Search among selenium-doped crystals for a given substitution energy

Target: a substitution energy of 5.747 eV, within 0.300 eV, among 15 selenium-doped crystals. Each candidate is calculated in turn with r2SCAN+rVV10 in the unnamed plane-wave code. Earlier calculations give the distance to the site's neighbours of each candidate, listed below.

```
candidate    crystal structure                                                               defect  mean distance to neighbours (Å)
SiS2                 CdI2 type                                           Se-doped, cell of 54 atoms                           2.4220
V2O5                      Pmmn                                           Se-doped, cell of 28 atoms                           2.1199
LiCl                      Immm  Se-doped, +1.5% biaxial strain in the (110) plane, cell of 54 atoms                           2.6449
Ag2HgGeTe3S                 Cm                                           Se-doped, cell of 32 atoms                           2.5143
SnS2                 CdI2 type                                           Se-doped, cell of 27 atoms                           2.5460
Ge2Sb2Te5                P-3m1                                           Se-doped, cell of 36 atoms                           3.0763
Ge3N4                   P6_3/m                                           Se-doped, cell of 42 atoms                           1.9837
Sr3Ti2O7                I4/mmm                                           Se-doped, cell of 48 atoms                           2.4000
SiC                     P6_3mc                                           Se-doped, cell of 48 atoms                           2.0613
Sn2Sb2Te4S               P-3m1                                           Se-doped, cell of 36 atoms                           3.0519
WN                     WC type                                           Se-doped, cell of 36 atoms                           2.4160
Sb2S3                     Pnma                                           Se-doped, cell of 40 atoms                           2.8012
LiNbO3                     R3c                                           Se-doped, cell of 40 atoms                           2.4360
GeS                       Pnma                                           Se-doped, cell of 32 atoms                           2.5440
LiNbO2                P6_3/mmc                                           Se-doped, cell of 32 atoms                           2.3765
```

The choice is guided by earlier results for selenium-doped crystals: where the distance to the site's neighbours is larger, the substitution energy is mostly lower.

We start with Se-doped Ag2HgGeTe3S, which gives 0.192 eV. The result is too low. Next is Se-doped Ge3N4, whose distance to the site's neighbours is smaller (1.9837 Å), giving 5.614 eV. This is within tolerance of the target, 5.747 eV, so this crystal is the one sought. The search took two runs.